# The biaxial strain in its plane at which HfTeSe (single layer) reaches a target mean nearest-neighbour distance

We look for the biaxial strain in its plane at which the mean nearest-neighbour distance of HfTeSe (single layer) reaches 2.7259 Å within 0.0010 Å, and answer this with PBEsol calculations in Quantum ESPRESSO 7.5. Only the settings -1, 0, +1 and +2 % are open to calculation.

Our first run uses +1 % and returns 2.7284 Å. So far the result is too high, and stretching a crystal usually moves its atoms apart. The search therefore continues with 0 % and obtains 2.7217 Å. No available setting meets the target. The neighbours 0 % and +1 % bracket 2.7259 Å, yet both miss it by more than the tolerance. +1 % comes closest, at 2.7284 Å, and linear interpolation places the target near +0.6 %.